Target: band gap = 2.5 eV ± 0.2 eV. Candidates: 10 crystals that contain sodium. Method: WC in GPAW, one candidate per run. The atomic positions and cell shapes come from an earlier relaxation with PBE. For every candidate the mean atomic mass is available in advance:

```
candidate                  mean atomic mass (u)
NaLiBr2 (P4/mmm)                          47.43
Na2NbSbO6 (R-3)                           35.66
Na2Sr6BiSbO12 (R-3)                       49.75
NaLiNb2O6 (R3)                            31.17
RbNaGeF6 (P3m1)                           32.79
NaNbO3 (cubic perovskite)                 32.78
K2NaScF6 (P4/mmm)                         26.01
Na2Au (I4/mcm)                            80.98
NaLiBi2F12 (R-3m)                         42.24
Na2ZnGe (Cmcm)                            46.00
```

For crystals that contain sodium, earlier results indicate that the band gap is mostly smaller where the mean atomic mass is higher. The search uses this as a guide.

Calculation begins with Na2Sr6BiSbO12, which gives 2.0 eV. Too low. Next: Na2ZnGe, with a lower mean atomic mass (46.00 u). Result: 0.0 eV. Deviation: the result for Na2ZnGe lies further from the target, although its mean atomic mass suggested otherwise. The mean atomic mass is not decisive by itself. The search is continued. Since the value lies below the target, K2NaScF6 is chosen for its lower mean atomic mass of 26.01 u. It yields 4.9 eV. A straight line through the last two results puts the target at a mean atomic mass of about 35.80 u. Of the crystals left, Na2NbSbO6 comes nearest, with 35.66 u, and gives 2.5 eV. This crystal is the one sought, and the search ends after four runs.